Searching among crystals of space group Cmc2_1 for a given Young's modulus

In this exercise, the Young's modulus of 10 crystals of space group Cmc2_1 is calculated candidate by candidate with PBEsol in the unnamed code, until one is found at 170.77 GPa within 7.00 GPa. We begin from the values of mean nearest-neighbour distance found in earlier calculations, which are given for each candidate in the table.

```json
[
  {"candidate": "Sr2MgSb2", "mean nearest-neighbour distance (Å)": 3.029},
  {"candidate": "Ag2SnSeS2", "mean nearest-neighbour distance (Å)": 2.459},
  {"candidate": "Mg2CdSeS2", "mean nearest-neighbour distance (Å)": 2.479},
  {"candidate": "SrZnF4", "mean nearest-neighbour distance (Å)": 2.075},
  {"candidate": "Al2InN3", "mean nearest-neighbour distance (Å)": 1.924},
  {"candidate": "Ga2BP3", "mean nearest-neighbour distance (Å)": 2.097},
  {"candidate": "InB2N3", "mean nearest-neighbour distance (Å)": 1.666},
  {"candidate": "Ba2SnAs2", "mean nearest-neighbour distance (Å)": 2.909},
  {"candidate": "Mg2AsN3", "mean nearest-neighbour distance (Å)": 1.879},
  {"candidate": "YTaO4", "mean nearest-neighbour distance (Å)": 1.994}
]
```

Earlier results for crystals of space group Cmc2_1 show that those with a larger mean nearest-neighbour distance mostly have a lower Young's modulus. This guides the choice of the next candidate. The search starts at Ag2SnSeS2, whose calculated Young's modulus is 37.64 GPa. The value lies below the target, which points to a crystal with a smaller mean nearest-neighbour distance. For Mg2AsN3, with 1.879 Å, the result is 180.09 GPa. A linear estimate from the last two results places the target near a mean nearest-neighbour distance of 1.917 Å. The closest remaining candidate is Al2InN3, with 1.924 Å. It yields 224.88 GPa. The result for Al2InN3 does not follow the expected tendency, moving away from the target. We conclude that the mean nearest-neighbour distance is not all that counts and carry on. Since the value is too high, the next candidate should have a larger mean nearest-neighbour distance. We choose SrZnF4 (2.075 Å), which gives 71.02 GPa. Joining the last two results by a straight line, we expect the target at a mean nearest-neighbour distance of roughly 1.977 Å. Among the candidates left, YTaO4 (1.994 Å) is nearest, and its result is 175.57 GPa. The value is within the tolerance of the target, and this crystal is the one sought.